### Search over biaxial strain in the (0001) plane for the volume per atom of CdS (wurtzite)

Sought: the biaxial strain in the (0001) plane that gives CdS (wurtzite) a volume per atom of 25.19 Å³ ± 0.05 Å³. Method: PBEsol. Program: VASP. Calculations are available only at 0, +1.5, +3 and +4.5 %.

The first run, at 0 %, gives 24.82 Å³.

The result is too low. The next setting, +1.5 %, was taken on the side indicated by the fact that stretching a crystal usually gives it more volume. It gave 25.20 Å³. This is within the tolerance of the target, and the search ends.